Sought: the strain along [100] under uniaxial stress that gives Cs5RbBr6 (P2/m) a mean nearest-neighbour distance of 3.7361 Å ± 0.0020 Å. Method: PBE. Program: GPAW 26.7.0. Calculations are available only at -2.4, -1.6, -0.8 and 0 %.

At −1.6 %, the calculation yields 3.7196 Å. It is known that stretching a crystal usually moves its atoms apart. As the value so far is too low, the search continued with −0.8 %. The result was 3.7348 Å. The deviation from the target 3.7361 Å is within the tolerance, so the search stops here.